Which of 13 crystals of space group R-3c that contain oxygen has a minimum direct gap of 6.68 eV, within 0.20 eV? Candidates are calculated one at a time with G0W0@PBE in VASP. The geometries used here come from an earlier relaxation with PBEsol. For guidance, the table gives the known mean atomic mass of every candidate.

| candidate | mean atomic mass (u) |
|---|---|
| TeO3 | 43.90 |
| InBO3 | 34.73 |
| AgNO3 | 33.97 |
| LiAsO3 | 25.97 |
| MgCO3 | 16.86 |
| YAlO3 | 32.78 |
| LiNO3 | 13.79 |
| AlBO3 | 17.16 |
| Ga2O3 | 37.49 |
| ZnCO3 | 25.08 |
| GaBO3 | 25.71 |
| LiNbO3 | 29.57 |
| AlInO3 | 37.96 |

Previous data on crystals of space group R-3c that contain oxygen link a higher mean atomic mass to a smaller minimum direct gap in most cases, and that steers which candidate comes next.

The search starts with AlBO3, whose minimum direct gap comes out at 8.71 eV.

Too high. Next is LiAsO3, which has a higher mean atomic mass (25.97 u), giving 4.48 eV.

Too low. Next is ZnCO3, which has a lower mean atomic mass (25.08 u), giving 7.21 eV.

With the value too high, GaBO3 comes next for its higher mean atomic mass of 25.71 u, and it gives 6.57 eV.

Found it. This crystal meets the tolerance after four runs.